## The minimum direct gap of InSe (single layer) as a function of biaxial strain in its plane: work so far

For InSe (single layer), the task is to tune the biaxial strain in its plane until the minimum direct gap is 1.00 eV, within 0.02 eV. Each setting is calculated with PBE in VASP 6.6.1. The setup allows runs at 0, +1, +2 and +3 % only, and nothing in between.

At 0 %, the starting point, the result is 1.46 eV. The first run already used the setting at the end of the range, and its value came out too high. Only settings on one side remain, so the next run used +1 %, which gave 1.30 eV. Drawing a straight line through the last two results puts the target at roughly +2.9 %. The next run was therefore at +3 %, the nearest available setting, and gives 1.01 eV. That result falls inside the tolerance, and the search ends after three runs.

All runs mentioned above appear in the table below, in the same order in which they were made.

| strain (%) | minimum direct gap (eV) |
|---|---|
| 0 | 1.46 |
| 1 | 1.30 |
| 3 | 1.01 |